We searched 12 crystals of three elements for one with a formation energy of -3.246 eV/atom, to within 0.100 eV/atom. Candidates were calculated one after the other with PBEsol in SIESTA. From earlier calculations, the mean nearest-neighbour distance of each candidate is known. We list these values here.

| candidate | structure | mean nearest-neighbour distance (Å) |
|---|---|---|
| RuMo2Si6 | P-3m1 | 2.4610 |
| Mg2InSn | Cmmm | 3.1682 |
| Zr3MoN4 | P-6m2 | 2.2234 |
| Ca3Zr2O7 | I4/mmm | 2.1399 |
| Zn2NiAu | Heusler | 2.5961 |
| HfMoSi | P-62m | 2.6100 |
| In4CuAu3 | P2/m | 2.7182 |
| AlBN2 | P3m1 | 1.6652 |
| Ti3WO8 | Cm | 1.9195 |
| YRh3C | Pm-3m | 2.2375 |
| Al2SbAs | P3m1 | 2.5288 |
| KZn2Ga | F-43m | 2.9776 |

In earlier results for crystals of three elements, the mean nearest-neighbour distance and the formation energy mostly rise together, so that a larger mean nearest-neighbour distance goes with a higher formation energy. We use this to pick candidates. For the first candidate, Mg2InSn, the calculation yields a formation energy of -0.161 eV/atom. Since the result is too high, we moved to a smaller mean nearest-neighbour distance and calculated Ca3Zr2O7 (2.1399 Å), obtaining -3.256 eV/atom. With this result, the crystal is identified after two runs.